We want the biaxial strain in the (0001) plane at which VMoN2 (P-3m1) has an in-plane stress of -12.1 GPa, within 2.0 GPa. To find it, runs are made with WC in Quantum ESPRESSO. Only the settings -3, -1.5, +1.5 and +3 % are available for calculation.

At +3 %, the starting point, the result is 19.1 GPa.

The value so far is too high. Since more stretching needs more tensile stress, the next setting to try is +1.5 %, which gives 10.2 GPa.

That was a move in the right direction, though not a large enough one. Going further, to -1.5 %, gives -11.7 GPa.

Since this is close enough to -12.1 GPa, the search ends at this point.

All of the runs set out above are collected in the following table, in the order in which they were made.

```
strain (%)  in-plane stress (GPa)
3                            19.1
1.5                          10.2
-1.5                        -11.7
```